Finding a crystal with a chosen minimum direct gap among crystals that contain selenium

Among 9 crystals that contain selenium, one with a minimum direct gap of 1.498 eV is wanted, to within 0.040 eV. The minimum direct gap is obtained for each candidate in turn with HSE03, using VASP 6.6.1. Before these calculations, the crystal structures were relaxed with PBE+D3(BJ).

Each candidate is listed below together with its mean atomic mass, which is already known.

| candidate | mean atomic mass (u) |
|---|---|
| Hf3SnSe5S3 (P3m1) | 95.4 |
| Ga3InTeSe3 (P3m1) | 86.1 |
| BiSbTeSe2 (R3m) | 123.3 |
| ZrHf3Se5S3 (P3m1) | 93.1 |
| InSe (P-6m2) | 96.9 |
| WMoSe2S2 (Cm) | 83.6 |
| ZrSe2 (CdI2 type) | 83.1 |
| GaIn3Se4 (Pm) | 91.3 |
| SiSeS (P3m1) | 46.4 |

For crystals that contain selenium, previous results indicate that the mean atomic mass and the minimum direct gap tend to move in opposite directions, a higher mean atomic mass mostly accompanying a smaller minimum direct gap. The next candidate is chosen with this in mind.

First, ZrHf3Se5S3 is calculated, giving a minimum direct gap of 1.663 eV. The value is too high. A crystal with a higher mean atomic mass is taken next, InSe (96.9 u), and gives 0.895 eV. Too low, so the search moves to a lower mean atomic mass. Hf3SnSe5S3, at 95.4 u, yields 1.473 eV. The search therefore ends here, after three runs, with this crystal as the answer.